The task is to find the thickness of a film with (11-20) faces at which the mean nearest-neighbour distance of MgZn2O3 (P3m1) reaches 1.944 Å, within 0.002 Å. Calculations with PBE in the unnamed code answer this. Calculations are available only at 4.9, 6.5, 8.2 and 9.8 Å.

Run 1 is at 4.9 Å and gives 1.905 Å. The first run used an extreme setting. Its value was too low. Only settings on one side remain. The next run uses 8.2 Å. It gives 1.938 Å. The change was in the right direction but too small. So the search moves on to 9.8 Å. The value there is 1.944 Å. The target of 1.944 Å is reached within the tolerance. The search ends after three runs.